Which strain along [1-100] under uniaxial stress gives PtO2 (P6_3mc) the wanted mean nearest-neighbour distance

Runs with PBE+D3(BJ) in VASP 6.6.1 are used to locate the strain along [1-100] under uniaxial stress at which the mean nearest-neighbour distance of PtO2 (P6_3mc) equals 2.033 Å, within 0.001 Å. Runs can be set up at -3, -2, -1 and 0 %. Intermediate settings are not possible.

At −3 % the first run gives 2.028 Å. Current value: too low. Since stretching a crystal usually moves its atoms apart, the next setting is −2 %. Result: 2.033 Å. That meets the target 2.033 Å within tolerance. Search stopped after two runs.